Biaxial strain in the (001) plane as a control on the mean nearest-neighbour distance of ScInN2 (C2/m)

Using PET-OMAD-S in UPET 0.3.1, we look for the biaxial strain in the (001) plane that brings the mean nearest-neighbour distance of ScInN2 (C2/m) to 2.251 Å, within 0.002 Å. Runs are available at -1.6, -0.8, 0, +0.8 and +1.6 % and at no other setting, so the answer must be one of these.

A first calculation at 0 % gives 2.261 Å. The value so far is too high. Since stretching a crystal usually moves its atoms apart, we move to -0.8 %, which gives 2.250 Å. With this value inside the tolerance, the search is complete after two runs. Interpolating between the runs, we would reach exactly 2.251 Å at about -0.727 %.